Using the unnamed code with PBEsol, we search for the biaxial strain in the (11-20) plane at which GaN (wurtzite) has a density of 5.91 g/cm³, to within 0.01 g/cm³. Runs can be done at 0, +0.8, +1.6 and +2.4 %, but not at any setting in between or beyond.

At +1.6 %, the first result is 5.98 g/cm³.

Physics helps here: stretching a crystal usually lowers its density. As the current value is too high, we move to +2.4 %. The result is 5.91 g/cm³. That falls close enough to 5.91 g/cm³, and the search is done.